The density across crystals of space group Pm: a search for a set value

The task is to find which of 17 crystals of space group Pm has a density of 6.0 g/cm³, within 0.1 g/cm³. The density is calculated for one candidate at a time with PBE+D3(BJ) in VASP 6.6.1. The following table lists the mean atomic mass, already known, for each candidate.

```
candidate       mean atomic mass (u)
WMo3S8                          60.7
Bi3Sb4AsTe6Se6                 121.4
YTaSe2S4                        69.5
ZrHfTaNbS8                      66.7
Nb4Te7Se                       112.0
Ta2ReMoTe4S4                   106.9
Ta2Mo2Se3S5                     79.3
HfWMo2Te8                      131.3
ReMoTeSeS2                      92.1
TaGaSe2S2                       78.8
Hf2W2SeS7                       85.7
ReMoTe2S2                      100.2
TiSnP2I2                        80.4
Re4Te3SeS4                     111.2
Re2Mo2Se3S5                     80.1
NbMoS4                          52.8
Ga4In4Se7S                      82.7
```

Within crystals of space group Pm, earlier results associate a higher mean atomic mass mostly with a higher density, which guides the choice.

1. Ta2ReMoTe4S4 is calculated first. Its density is 8.4 g/cm³.
2. With the value too high, the next choice is YTaSe2S4, whose mean atomic mass of 69.5 u is lower. The calculation gives 5.4 g/cm³.
3. A straight line through the last two results places the target at a mean atomic mass of about 77.0 u. Of the remaining candidates, TaGaSe2S2 comes closest, at 78.8 u, and gives 6.0 g/cm³.

The value is within the tolerance of the target, so this is the crystal that was looked for, and three runs were needed.